For Ba2HfTiO6 (Pmm2), the volume per atom depends on the biaxial strain in the (001) plane. The aim is a volume per atom of 13.889 Å³, within 0.020 Å³. We calculate it with PBEsol in the unnamed code. Runs are possible at 0, +0.8, +1.6 and +2.4 %, and at no other setting.

At 0 %, the starting point, the value is 13.588 Å³.

The current value is too low. We recall that stretching a crystal usually gives it more volume. This points to +1.6 % as the next setting, and the calculation gives 13.880 Å³.

The target of 13.889 Å³ is thus met. The search required two runs.